## Picking one of the crystals that contain gallium by its Young's modulus

We want to find, among 12 crystals that contain gallium, one whose Young's modulus is 87 GPa to within 5 GPa. Each candidate is calculated in turn with MACE-MPA-0 in MACE. Below is the formation energy of every candidate as obtained in earlier calculations.

```json
[
  {"candidate": "Ba4AlGa3Si4H4 (P3m1)", "formation energy (eV/atom)": -0.457},
  {"candidate": "HfTa2NbGa2Co6 (P3m1)", "formation energy (eV/atom)": -0.317},
  {"candidate": "GaRu2P (P2_1)", "formation energy (eV/atom)": -0.414},
  {"candidate": "YSc4GaN6 (P2/c)", "formation energy (eV/atom)": -1.541},
  {"candidate": "AlGaTlP3 (P3m1)", "formation energy (eV/atom)": -0.250},
  {"candidate": "Nb4AlGa3 (Pmmm)", "formation energy (eV/atom)": -0.269},
  {"candidate": "Lu2MgGa (Heusler)", "formation energy (eV/atom)": -0.302},
  {"candidate": "Ga6Sb5As (P3m1)", "formation energy (eV/atom)": -0.176},
  {"candidate": "GaCuO2 (P6_3/mmc)", "formation energy (eV/atom)": -1.465},
  {"candidate": "Ga4As3P (P-43m)", "formation energy (eV/atom)": -0.369},
  {"candidate": "Al2Ga3InP6 (C2)", "formation energy (eV/atom)": -0.451},
  {"candidate": "ZnGaIn3CdO8 (R3m)", "formation energy (eV/atom)": -1.669}
]
```

Earlier results for crystals that contain gallium show that those with a higher formation energy mostly have a lower Young's modulus, and this guides which candidate to try next.

1. The search begins with YSc4GaN6, at 273 GPa.
2. The target lies below this value. The next crystal should have a higher formation energy, and AlGaTlP3, at -0.250 eV/atom, is chosen. Its result is 78 GPa.
3. A straight line through the last two results puts the target at a formation energy of about -0.310 eV/atom. Of the remaining candidates, HfTa2NbGa2Co6 comes nearest with -0.317 eV/atom, and it gives 167 GPa.
4. That is too high, so a crystal with a higher formation energy is next: Nb4AlGa3, whose formation energy is -0.269 eV/atom. It gives 126 GPa.

The search ends here without a match. Going by the results so far and the rule that guided the search, the crystal we are after should have a formation energy between -0.269 eV/atom and -0.250 eV/atom, but none of the candidates we have not yet tried falls in that range. The closest result came from AlGaTlP3, at 78 GPa.